This entry records a search for the biaxial strain in the (100) plane at which Sb2Te3 (Pnma) attains a mean nearest-neighbour distance of 2.904 Å to within 0.001 Å, using PET-OMat-S+D3(BJ) in UPET. For this question the available runs cover 0, +1, +2 and +3 % only.

A first calculation at +3 % returns 2.901 Å. The opening run sat at the end of the available range and fell short of the target. Only one direction is left to try, so +2 % follows, with a result of 2.904 Å. The value is close enough to the target of 2.904 Å, which ends the search after two runs.